Among 11 films with (100) faces, one with an ionisation energy of 3.1 eV, within 0.1 eV, is to be found. Candidates are calculated one by one with PBEsol in Quantum ESPRESSO 7.5. Before the search, we gather the mean nearest-neighbour distance of each candidate from earlier calculations into a table.

| candidate | crystal structure | film | mean nearest-neighbour distance (Å) |
|---|---|---|---|
| YSc2InN4(100) | I-4m2 | 11.5 Å | 2.22 |
| Pb5TeSe2S2(100) | I4mm | 6.5 Å | 2.74 |
| Pb2SeS(100) | P4/nmm | 6.4 Å | 2.69 |
| Zn5Te4Se(100) | I-4 | 14.2 Å | 2.51 |
| Sr4Sb2O(100) | I4/mmm | 4.9 Å | 2.78 |
| Al3Cu2AgO6(100) | C2/m | 6.5 Å | 1.81 |
| Cd4HgTe5(100) | Imm2 | 4.6 Å | 2.75 |
| NaCuSe(100) | P4/nmm | 10.1 Å | 2.55 |
| VBS4(100) | I-4 | 10.1 Å | 1.94 |
| AgIO4(100) | I-42m | 10.4 Å | 1.89 |
| Al2B3N5(100) | C2 | 12.5 Å | 1.59 |

Among films with (100) faces, a larger mean nearest-neighbour distance mostly goes with a lower ionisation energy, according to earlier results. This helps us choose the next candidate. For the first candidate, Pb2SeS(100), we obtain an ionisation energy of 4.5 eV. Since the value is too high, we look for a larger mean nearest-neighbour distance. Sr4Sb2O(100), at 2.78 Å, gives 3.1 eV. That matches the target of 3.1 eV, and the search is complete.